Which of 9 elemental crystals has a Young's modulus of 94.3 GPa, within 10.0 GPa? The Young's modulus was calculated for one candidate at a time with MEAM in LAMMPS 22 Jul 2025. The table below gives, for each candidate, the mean nearest-neighbour distance obtained in earlier calculations.

```
candidate     mean nearest-neighbour distance (Å)
Zr (P6/mmm)                                 3.001
C (P6_3/mmc)                                1.520
Mg (hcp)                                    3.191
Cr (bcc)                                    2.495
Nb (bcc)                                    2.860
Y (hcp)                                     3.568
Pd (hcp)                                    2.741
Pd (fcc)                                    2.750
Cu (fcc)                                    2.555
```

Among elemental crystals, a larger mean nearest-neighbour distance has in earlier results mostly gone together with a lower Young's modulus, and the search makes use of this.

1. The search begins with C, which gives 732.1 GPa.
2. To lower the result, a candidate with a larger mean nearest-neighbour distance is needed. Mg, at 3.191 Å, gives 48.5 GPa.
3. Linear estimate from the last two points: target at a mean nearest-neighbour distance of about 3.079 Å. Closest remaining candidate: Zr, at 3.001 Å. Result: 72.1 GPa.
4. Linear estimate from the last two results: a mean nearest-neighbour distance of about 2.822 Å. The closest remaining candidate is Nb, at 2.860 Å. It gives 90.3 GPa.

Since the value is within the tolerance, this crystal is identified as the one sought, and no further candidates need to be examined.